The question is which of 11 crystals of space group Pnc2 has a lattice parameter a of 5.21 Å, within 0.02 Å. Candidates were calculated one after another with PBEsol using the unnamed plane-wave code.

For all candidates, the mean atomic mass is known in advance, as listed below.

```
candidate  mean atomic mass (u)
TaAlO4                     45.3
NbMnC                      53.3
ZrTiO4                     33.8
TiTaO4                     48.8
TiVO4                      27.1
LuTaO4                     70.0
NbAlO4                     30.6
Y4S3O3                     50.0
HfSnO4                     60.2
ScTaO4                     48.3
SnSiO4                     35.1
```

In the search, use was made of the tendency, seen in earlier results for crystals of space group Pnc2, of a higher mean atomic mass to go mostly with a larger lattice parameter a.

A value of 4.82 Å was obtained for the first candidate, NbAlO4.

A crystal with a higher mean atomic mass was needed after this low value, and SnSiO4, at 35.1 u, was calculated, giving 4.86 Å.

As the value fell short of the target, TaAlO4, whose mean atomic mass is higher at 45.3 u, was calculated next and gave 4.84 Å.

Against the rule of thumb, TaAlO4 led away from the target. The mean atomic mass is thus not the sole factor, and further candidates were considered. A crystal with a higher mean atomic mass was needed after this low value, and NbMnC, at 53.3 u, was calculated, giving 5.10 Å.

A straight line through the last two results indicates a mean atomic mass near 56.7 u. Among those left, HfSnO4 (60.2 u) is nearest and gave 5.21 Å.

The result matches the target of 5.21 Å, and the search among the crystals was ended.